Screening crystals that contain silver by density

Which crystal, of 11 crystals that contain silver, reaches a density of 11.5 g/cm³, within 0.2 g/cm³? Candidates are calculated singly with r2SCAN in VASP.

The table lists the known mean atomic mass for each candidate.

| candidate | mean atomic mass (u) |
|---|---|
| AgSbSe2 (P3m1) | 96.9 |
| ZnAg2SiH8 (P3m1) | 26.4 |
| AgCNO (R3m) | 37.5 |
| InAg (WC type) | 111.3 |
| CsAgCl2 (Cmcm) | 77.9 |
| AgAuPd6Sn4 (P-3m1) | 118.2 |
| Ag6SnSb (Pmm2) | 111.0 |
| LiGaAg2 (Heusler) | 73.1 |
| Nb2Ag (Fmmm) | 97.9 |
| AgSn2 (fluorite) | 115.1 |
| AlAgSe2 (Amm2) | 73.2 |

Earlier results for crystals that contain silver suggest that a higher mean atomic mass usually comes with a higher density. The search uses this.

Starting with LiGaAg2 gives 7.8 g/cm³.

That is too low, so the next candidate has a higher mean atomic mass: AgSn2, at 115.1 u. It gives 7.5 g/cm³.

Contrary to the guide, AgSn2 moves the result away from the target. Other factors besides the mean atomic mass matter here. The search continues. Since the value is too low, AgAuPd6Sn4 is tried next for its higher mean atomic mass of 118.2 u. It gives 11.4 g/cm³.

This crystal meets the target of 11.5 g/cm³, and the search ends after three runs.